# Screening crystals with the Heusler structure by formation energy

The question is which of 8 crystals with the Heusler structure has a formation energy of -0.3569 eV/atom, within 0.0200 eV/atom. The formation energy is calculated with rSCAN in GPAW 26.7.0, one candidate at a time.

The mean atomic mass is already known for each candidate. It is listed below.

| candidate | mean atomic mass (u) |
|---|---|
| TaW2Mo | 161.1 |
| TiTaW2 | 149.1 |
| TaNbW2 | 160.4 |
| NbIrRu2 | 121.8 |
| CuRh2Sn | 97.0 |
| NbAlRu2 | 80.5 |
| TiNbRu2 | 85.7 |
| NiRh2Sn | 95.8 |

The choice of candidate relies on earlier results for crystals with the Heusler structure. In those results, the formation energy is mostly higher where the mean atomic mass is higher. The first crystal tried is TaNbW2, with a formation energy of -0.0644 eV/atom. This lies above the target. Next is TiTaW2, whose mean atomic mass is lower, at 149.1 u. Its result is 0.0050 eV/atom. TiTaW2 did not follow the tendency. Its result is further from the target. The mean atomic mass is not the whole story, and the search goes on. Since the result exceeds the target, the next candidate is chosen with a lower mean atomic mass. This is CuRh2Sn, with a mean atomic mass of 97.0 u, and its calculation yields -0.3679 eV/atom. The result is within the tolerance of the target. This crystal is the answer, found after three runs.